At which share of Cd replaced by Hg does the mean nearest-neighbour distance of ZnCd3S4 (Amm2) come to 2.4299 Å, give or take 0.0001 Å? We answer this with PBEsol runs in VASP. The available settings are limited to 0, 33.3, 66.7 and 100 %, and the answer must be sought among these.

We started at 100 % and got 2.4388 Å.

Since the first run already used an extreme setting and its value was too high, the search can only move one way. 66.7 % is next and gives 2.4303 Å.

That moved toward the target but fell short, so a run further on at 0 % gives 2.4243 Å.

Target is somewhere between 0 % and 66.7 %. A run at 33.3 %, between the two, gives 2.4296 Å.

So the available settings skip over the target: 33.3 % and 66.7 % are adjacent, their results straddle 2.4299 Å, and both are outside the tolerance. Closest is 33.3 % at 2.4296 Å. Linear interpolation between them suggests about 48 %.